**Strain along [11-20] under uniaxial stress required for a given volume per atom of Sc2O3 (R3m)**

This section determines the strain along [11-20] under uniaxial stress required for Sc2O3 (R3m) to reach a volume per atom of 12.04 Å³ within 0.01 Å³. All runs were performed in GPAW at the PBEsol level. Of all conceivable settings, runs are possible only at -2.4, -1.2, 0, +1.2 and +2.4 %.

At 0 %, the first calculation yielded 12.07 Å³.

It is known that stretching a crystal usually gives it more volume. Because the current value is too high, -1.2 % was chosen next, and it yielded 12.04 Å³. With this result inside the tolerance, the search was concluded after two runs.